# Selecting among crystals of space group F-43m by volume per atom

Which of 12 crystals of space group F-43m has a volume per atom of 10.750 Å³, within 0.300 Å³? To answer this, the volume per atom is calculated with PBEsol in VASP for one candidate after another. Below is a table of the candidates and their known mean atomic mass.

| candidate | mean atomic mass (u) |
|---|---|
| LaGdAu4 | 180.7 |
| Co5O8 | 32.5 |
| Li2TlCd | 82.7 |
| MnNiRhSn | 83.8 |
| AlW4S8 | 78.4 |
| SrCaTaAlO6 | 43.2 |
| KLaTiSnO6 | 44.1 |
| BaCaZrSnO6 | 48.3 |
| ZnCuRh4O8 | 47.8 |
| Li2AuBi | 105.0 |
| CuAgAuSn | 121.8 |
| LiLaTiNbO6 | 38.3 |

In earlier results for crystals of space group F-43m, the mean atomic mass and the volume per atom mostly rise together, so that a higher mean atomic mass tends to mean a larger volume per atom. The candidates are picked with this in mind. First, Co5O8 is calculated, giving 9.584 Å³. Since the value is too low, the next choice is ZnCuRh4O8, with a higher mean atomic mass of 47.8 u. The result is 10.917 Å³. This crystal meets the requirement, and the search ends here.